Which of the crystals of space group Amm2 has the wanted density?

The task is to pick from 11 crystals of space group Amm2 the one whose density comes within 0.1 g/cm³ of 5.2 g/cm³. Calculations with PBEsol in VASP are run for one candidate at a time. The table below gives the mean atomic mass of each candidate, which is known in advance.

```
candidate	mean atomic mass (u)
Tl2ICl	142.78
MnFe3Ni2Pt2	91.25
Ca2GaSb	67.91
Sc2SiGe	47.66
Mg2Zn2SeS3	44.32
ScZr2TlO6	52.78
Al5GaN6	24.06
Na2TaNbO6	41.58
Mn2SeSO8	29.07
Ca2GaPb	89.27
Ca2ZrTiO6	31.52
```

The search is guided by a trend seen in earlier results for crystals of space group Amm2. In these, the ones with a higher mean atomic mass mostly have a higher density as well. First we calculate Mg2Zn2SeS3 and obtain a density of 3.4 g/cm³. We are below the target and therefore move to a higher mean atomic mass. For Ca2GaSb, at 67.91 u, we find 4.2 g/cm³. A straight line through the last two results puts the target at a mean atomic mass of about 97.40 u. Of the candidates left, MnFe3Ni2Pt2 comes nearest with 91.25 u, and it gives 12.3 g/cm³. Since the result is too high, we choose Ca2GaPb, whose mean atomic mass of 89.27 u is lower. The calculation gives 5.2 g/cm³. This is the crystal we were looking for, and it took four runs to find it.